**Exciton binding energy across crystals that contain oxygen: progress toward a match**

We set out to find which of 11 crystals that contain oxygen has an exciton binding energy of 1.459 eV, within 0.030 eV, calculating the exciton binding energy with HSE06+BSE in VASP for one candidate at a time. The structures used here were relaxed beforehand with HSE06. As a starting point, the refractive index at 589 nm with excitons of each candidate, obtained in earlier calculations, is given in the table below.

| candidate | refractive index at 589 nm, with excitons |
|---|---|
| SiO2 (P6_322) | 1.481 |
| Sr2ZrHfO6 (I4/m) | 2.157 |
| YAgO2 (P6_3/mmc) | 2.316 |
| CaSi2O5 (C2/c) | 1.762 |
| TiSnO4 (I-4m2) | 2.308 |
| ZrTiO4 (I-4m2) | 2.341 |
| CaNbNO2 (P4mm) | 2.257 |
| GeO2 (I-42d) | 1.686 |
| YVO4 (I4_1/amd) | 2.105 |
| YVO4 (I4_1/a) | 2.251 |
| NbBiO4 (I4_1/a) | 2.611 |

The selection was guided by the trend seen earlier for crystals that contain oxygen, in which a higher refractive index at 589 nm with excitons mostly comes with a smaller exciton binding energy.

Our starting point was GeO2, for which the calculation gave 1.328 eV. This is too low, so we turned next to a crystal with a lower refractive index at 589 nm with excitons, namely SiO2, whose refractive index at 589 nm with excitons is 1.481. It gave 1.453 eV. The search therefore stopped with this crystal as the one being looked for.